# Screening crystals of two elements by Young's modulus

We searched 12 crystals of two elements for a Young's modulus of 211.21 GPa (tolerance 7.00 GPa), calculating one candidate after another with MACE-MPA-0 in MACE. Earlier calculations give the volume per atom of each candidate:

```
candidate,structure,volume per atom (Å³)
TiB,rock salt,11.4
TiAg3,P4/mmm,17.7
OsSi,P2_13,13.5
SrGa2,P6/mmm,26.1
AlP,WC type,16.4
IrRu5,R32,14.0
CoCu,I4_1/amd,11.5
AgRu3,P4/mmm,14.8
BaMg4,I4/mmm,32.1
LiPt3,Cu3Au type,14.4
FeCo7,Pmm2,11.0
GaRu2,P6_3/mmc,14.1
```

The choice is guided by earlier results for crystals of two elements: in these, a larger volume per atom usually comes with a lower Young's modulus.

1. The search starts with TiAg3, giving 69.99 GPa.
2. That is too low, so next is a crystal with a smaller volume per atom: TiB, at 11.4 Å³. It gives 255.27 GPa.
3. A straight line through the last two results puts the target at a volume per atom of about 12.9 Å³. Of those left, OsSi comes nearest (13.5 Å³), and it gives 215.22 GPa.

So this is the one, and the search is complete after three runs.